### A target maximum zone-centre phonon frequency without LO shift among crystals of space group Pa-3

The goal is to find, among 12 crystals of space group Pa-3, a crystal with a maximum zone-centre phonon frequency without LO shift of 206.78 cm⁻¹. A deviation of 30.00 cm⁻¹ is accepted. The maximum zone-centre phonon frequency without LO shift of each candidate is computed separately with r2SCAN in the unnamed plane-wave code. For each candidate, the mean nearest-neighbour distance is already available from earlier calculations. These values are collected in the following table.

| candidate | mean nearest-neighbour distance (Å) |
|---|---|
| RuS2 | 2.2448 |
| SiO2 | 1.8159 |
| GaAs | 2.4137 |
| GeN2 | 1.6387 |
| RuTe2 | 2.6676 |
| InP | 2.5264 |
| PtSb2 | 2.6970 |
| InN | 2.1303 |
| MgO2 | 1.6846 |
| MgH2 | 1.9565 |
| InSb | 2.8181 |
| HgO2 | 1.7729 |

Among crystals of space group Pa-3, a larger mean nearest-neighbour distance mostly goes with a lower maximum zone-centre phonon frequency without LO shift. The search uses this rule to choose the next candidate.

The search begins with InSb, which gives a maximum zone-centre phonon frequency without LO shift of 168.48 cm⁻¹.

Too low, so we move to a smaller mean nearest-neighbour distance. The candidate is RuTe2, at 2.6676 Å. The calculation yields 229.35 cm⁻¹.

The tolerance is met by this crystal. The search took two runs in total.